The aim was to find the strain along [001] under uniaxial stress for which the uniaxial stress of As2H2C9S2Cl2 (P-1) equals -0.345 GPa within 0.090 GPa. All runs used r2SCAN+D4 in the unnamed code. Calculations are available only at the following settings: -3, -1.5, +1.5 and +3 %.

The search started at +1.5 % with a result of 0.522 GPa. Because more stretching needs more tensile stress, a value that is too high indicates on which side the target lies. The next run was therefore made at -3 % and yielded -0.770 GPa.

Drawing a straight line through the two most recent runs gives an estimate of about -1.5 %. The nearest setting available is -1.5 %, which yields -0.404 GPa. The result is within the tolerance, so no further runs were required.

The following table gathers the runs described above, arranged in the order in which they were made.

| strain (%) | uniaxial stress (GPa) |
|---|---|
| 1.5 | 0.522 |
| -3 | -0.770 |
| -1.5 | -0.404 |